Selecting from crystals of three elements by degree of spin polarisation near the Fermi level

Among 12 crystals of three elements, a crystal with a degree of spin polarisation near the Fermi level of 92.1 %, within 4.0 %, was sought. Candidates were calculated one after another with PBE in CP2K. Prior to these calculations, LDA had been used to relax the crystal structures.

Each candidate's mean atomic mass was available in advance and is shown in the table below.

```
candidate          mean atomic mass (u)
ScTa2Fe (P4/mmm)                 115.68
Cr2SeO (P-4m2)                    49.74
MnCrGa2 (Heusler)                 61.59
Fe2SiO4 (I-42m)                   29.11
Fe2CoCu (Pmmm)                    58.54
HfTa2Fe (P4/mmm)                 149.06
Fe3Ni4Pt (I4/mmm)                 74.67
CrCuSe2 (R3m)                     68.37
TiVO4 (I-4m2)                     27.13
CoWAs (P4/nmm)                   105.90
FeNiB2 (Amm2)                     34.04
MoSnO4 (Cmmm)                     46.44
```

Earlier results for crystals of three elements showed that those with a higher mean atomic mass mostly had a lower degree of spin polarisation near the Fermi level, and this guided the choice of candidates. Starting with CrCuSe2, the degree of spin polarisation near the Fermi level was found to be 87.0 %. To bring the value up, the search moved to a lower mean atomic mass: MnCrGa2, with 61.59 u, gave 53.8 %. The result for MnCrGa2 moved away from the target, against the rule of thumb, which showed that the mean atomic mass was not all that mattered. The search was continued. As the result lay below the target, TiVO4 was taken next for its lower mean atomic mass of 27.13 u, and it gave 91.9 %. The search therefore ended with this crystal, which came within the tolerance of the target.